We want to find the biaxial strain in the (001) plane at which MgTi2O5 (Cmcm) attains a strain normal to the plane of -0.88 %, to within 0.20 %. This is done with a series of calculations using PBE in Quantum ESPRESSO. The settings available for the runs are limited to -2, -1, +1 and +2 %.

Starting at -2 %, we obtain 1.69 %. The result up to this point is too high. It is known that a crystal that is stretched in a plane usually gets thinner across it, so the setting has to be shifted accordingly, and with +1 % the calculation gives -0.76 %. This meets the target of -0.88 % within the tolerance, and so the search is finished.